Goal: the biaxial strain in the (100) plane at which the mean nearest-neighbour distance of RuAs2 (Pnnm) reaches 2.4234 Å, within 0.0020 Å. Calculations use PBEsol in VASP. Calculations can be done for -2.25, -1.5, -0.75 and 0 % and for no other settings.

Starting point: -2.25 %. Result: 2.4029 Å. The result is too low. From physics, stretching a crystal usually moves its atoms apart. That points to -0.75 % as the next setting. -0.75 % gives 2.4235 Å.

This lies within the tolerance. The search ends. By interpolation, the setting for exactly 2.4234 Å is about -0.757 %.